At which biaxial strain in the (0001) plane does the volume per atom of Cd3SeS2 (P3m1) reach 26.28 Å³, within 0.04 Å³? Calculations with PET-OMAD-S in UPET answer this question. At present, runs can be set up at -1.5, -0.75, 0, +0.75 and +1.5 % only.

Starting at 0 %, the calculation yields 25.85 Å³.

Because stretching a crystal usually gives it more volume, a value that is too low calls for a move toward +0.75 %. The run there gives 26.07 Å³.

The last two runs, joined by a straight line, point to about +1.47 %. Taking the nearest setting, +1.5 %, gives 26.28 Å³.

This meets the target: at +1.5 %, the value is 26.28 Å³, after three runs in total.